The goal is to find, among 12 zinc vacancies, one with a defect formation energy of 1.6 eV ± 0.1 eV. Each candidate is calculated with SevenNet-0 in SevenNet 0.13.0. The outward shift of the neighbours of each candidate is known from earlier calculations:

| candidate | crystal structure | defect | mean outward shift of neighbours (Å) |
|---|---|---|---|
| MgZn2O3 | Cmc2_1 | Zn vacancy (site 1 of 2), cell of 23 atoms | 0.24 |
| HfZn2GeO6 | R3 | Zn vacancy (site 2 of 2), cell of 39 atoms | 0.13 |
| Zn3CdSn2O8 | Pm | Zn vacancy (site 1 of 3), cell of 27 atoms | 0.10 |
| Zn2Al3GaO8 | Cm | Zn vacancy (site 2 of 2), cell of 27 atoms | 0.12 |
| MgZn2BeS4 | R3m | Zn vacancy (site 1 of 2), cell of 31 atoms | -0.08 |
| ScZn3GaO6 | R3m | Zn vacancy (site 3 of 3), cell of 32 atoms | 0.33 |
| Mg2ZnCuO4 | P-6m2 | Zn vacancy, cell of 31 atoms | 0.14 |
| MgZnCd2O4 | Amm2 | Zn vacancy, cell of 31 atoms | 0.39 |
| Zn5Se4S | R3m | Zn vacancy (site 5 of 5), cell of 29 atoms | -0.15 |
| ZnS | R3m | Zn vacancy (site 1 of 3), cell of 23 atoms | -0.06 |
| Zn5TeC2 | P-62m | Zn vacancy (site 2 of 2), −2% biaxial strain in the (0001) plane, cell of 23 atoms | 0.08 |
| ZnTe | wurtzite | Zn vacancy, +1% biaxial strain in the (0001) plane, cell of 35 atoms | -0.18 |

Earlier results for zinc vacancies show that those with a larger outward shift of the neighbours mostly have a higher defect formation energy. This guides the choice of the next candidate. We start with the Zn vacancy in ScZn3GaO6. Its defect formation energy comes out as 5.3 eV. Since the value is too high, we choose the Zn vacancy in ZnS, whose outward shift of the neighbours is smaller at -0.06 Å. The result is 1.8 eV. A straight line through the last two results puts the target at an outward shift of the neighbours of about -0.08 Å. Of the remaining candidates, the Zn vacancy in MgZn2BeS4 comes nearest (-0.08 Å) and gives 3.4 eV. This runs against the rule of thumb. The result for the Zn vacancy in MgZn2BeS4 lies further from the target, so the outward shift of the neighbours does not tell the whole story. Since the value is too high, we choose the Zn vacancy in ZnTe, whose outward shift of the neighbours is smaller at -0.18 Å. The result is 1.6 eV. This crystal matches the target of 1.6 eV, and the search ends after four runs.